The target is an effective hole mass of 1.422 mₑ ± 0.020 mₑ. Among 11 crystals that contain indium, candidates are calculated one by one using r2SCAN (GPAW 26.7.0). Previously calculated minimum direct gaps for all candidates are as follows.

\begin{tabular}{lr}
\hline
candidate & minimum direct gap (eV) \\
\hline
SrIn2Se4 (Cccm) & 2.30 \\
Ga4InAs5 (I-4) & 0.74 \\
InBr (Cmcm) & 1.57 \\
Sc5InN6 (P2/m) & 0.94 \\
ScInO3 (R32) & 3.74 \\
AlIn5P6 (Cm) & 1.37 \\
AlGa2In3As6 (Cm) & 0.48 \\
AlInSbP (P-4m2) & 0.57 \\
In3BP4 (P-43m) & 1.20 \\
AlIn2SbP2 (Imm2) & 0.69 \\
ZnGaInTe4 (I-4) & 1.41 \\
\hline
\end{tabular}

For crystals that contain indium, a larger effective hole mass is mostly found together with a larger minimum direct gap, according to earlier results. Candidates are chosen accordingly.

The first calculation, for Ga4InAs5, yields 0.101 mₑ. The result is too low. Next is a crystal with a larger minimum direct gap: SrIn2Se4, with 2.30 eV. It gives 0.710 mₑ. The last value lies below the target. Moving to a larger minimum direct gap, ScInO3 (3.74 eV) is calculated, and 1.409 mₑ is obtained. This is the crystal that was sought, and the search ends.